Setting the uniaxial stress of Ti3TaSi4 (Pmmm) through the strain along [100] under uniaxial stress

At which strain along [100] under uniaxial stress does the uniaxial stress of Ti3TaSi4 (Pmmm) reach −1.753 GPa, within 0.200 GPa? PET-OMAD-S calculations in UPET 0.3.1 answer this. Calculations are available only at the following settings: -1.6, -0.8, +0.8 and +1.6 %.

The run at +0.8 % comes first and gives 0.785 GPa.

The value so far is too high. Since more stretching needs more tensile stress, the next run uses −0.8 %, which gives −0.876 GPa.

A linear estimate from the last two runs points to about −1.64 %. The closest setting available is −1.6 %, which gives −1.791 GPa.

The value falls inside the tolerance around the target, −1.753 GPa, and the search ends.